**Which of the crystals with the zinc-blende structure has the desired band gap?**

One at a time, 11 crystals with the zinc-blende structure are examined with WC in FLEUR to find a crystal whose band gap comes to 0.7 eV, within 0.1 eV. All structures entered the calculations already relaxed, the relaxation having been done with r2SCAN.

The table below gives the known mean atomic mass of every candidate.

<table>
<tr><th>candidate</th><th>mean atomic mass (u)</th></tr>
<tr><td>CdSe</td><td>95.69</td></tr>
<tr><td>CdS</td><td>72.23</td></tr>
<tr><td>AlAs</td><td>50.95</td></tr>
<tr><td>GaBi</td><td>139.35</td></tr>
<tr><td>AlN</td><td>20.49</td></tr>
<tr><td>AlP</td><td>28.98</td></tr>
<tr><td>InP</td><td>72.90</td></tr>
<tr><td>BeTe</td><td>68.31</td></tr>
<tr><td>InGe</td><td>93.72</td></tr>
<tr><td>HgS</td><td>116.33</td></tr>
<tr><td>TiN</td><td>30.94</td></tr>
</table>

The choice of candidates is guided by a trend seen in earlier results for crystals with the zinc-blende structure, in which a higher mean atomic mass is mostly accompanied by a smaller band gap. Beginning with TiN, the band gap is found to be 0.0 eV. The last result lies below the target, which points to a crystal with a lower mean atomic mass. AlN, at 20.49 u, produces 3.2 eV. Linear estimation gives a mean atomic mass of about 28.65 u for the target. Among the candidates left, AlP lies nearest at 28.98 u, and its result is 1.5 eV. The results gathered so far, read alongside the guiding rule, place the mean atomic mass of the sought crystal somewhere between 28.98 u and 30.94 u. No untested candidate sits within those bounds, and so the search ends here. The closest value came from TiN, with 0.0 eV.